This entry records a search for the share of N replaced by P at which AlN (rock salt) attains a mean nearest-neighbour distance of 2.1854 Å to within 0.0300 Å, using vdW-DF3-opt2 in Quantum ESPRESSO 7.5. For this question the available runs cover 0, 25, 50, 75 and 100 % only.

Starting at 75 %, the calculation gives 2.4385 Å.

The value lies above the target. With only one point it is unclear in which direction to move, so the next run is at 25 %. It gives 2.1925 Å.

The result lies within the allowed deviation from the target, so the search ends after two runs.